We seek, among 8 crystals of space group Cmcm, a crystal whose maximum atomic spin moment is 4.3 μB to within 0.2 μB. Each candidate is calculated in turn using PBE+U in VASP 6.6.1.

Values of volume per atom for the candidates, known from earlier calculations, are given in the table.

| candidate | volume per atom (Å³) |
|---|---|
| V2MnPb3O9 | 13.84 |
| VCoHgO4 | 13.02 |
| RbCrPtF7 | 15.67 |
| CsGdZnSe3 | 31.95 |
| KGd2Cu3S5 | 20.97 |
| HfCoAgF7 | 14.01 |
| K3CrCuO4 | 18.05 |
| EuRu2GeC | 16.60 |

In earlier results for crystals of space group Cmcm, crystals with a larger volume per atom mostly have a larger maximum atomic spin moment. This rule, which applies to crystals of space group Cmcm, directs the search. The first run concerns EuRu2GeC and gives 6.7 μB. The value exceeds the target, so the choice moves to a smaller volume per atom. VCoHgO4 (13.02 Å³) gives 2.7 μB. A linear estimate based on the last two runs points to a volume per atom of about 14.45 Å³. HfCoAgF7, at 14.01 Å³, is the nearest remaining choice and gives 2.8 μB. This is too low, so a crystal with a larger volume per atom is tried next: RbCrPtF7, whose volume per atom is 15.67 Å³. It gives 3.0 μB. Result: no crystal found. The target was 4.3 μB, and by the guiding rule the volume per atom of a suitable crystal should lie between 15.67 Å³ and 16.60 Å³. None of the candidates not yet tried has volume per atom in this interval. The nearest value obtained was 3.0 μB, for RbCrPtF7.